# Al3Ga5N8 (Cm): mean nearest-neighbour distance against strain along [001] under uniaxial stress

Target: mean nearest-neighbour distance of Al3Ga5N8 (Cm) at 1.930 Å ± 0.001 Å. Variable: strain along [001] under uniaxial stress. Method PET-OMat-S, program UPET. Runs are available only at -2, -1, 0, +1 and +2 %.

The first calculation, at 0 %, gives 1.927 Å. Because stretching a crystal usually moves its atoms apart, a value that is too low calls for a step toward +2 %. Run at +2 %: 1.932 Å. From a linear fit to the last two runs, target near +1.2 %. Closest setting +1 % gives 1.930 Å. The result is close enough to 1.930 Å. Search ends.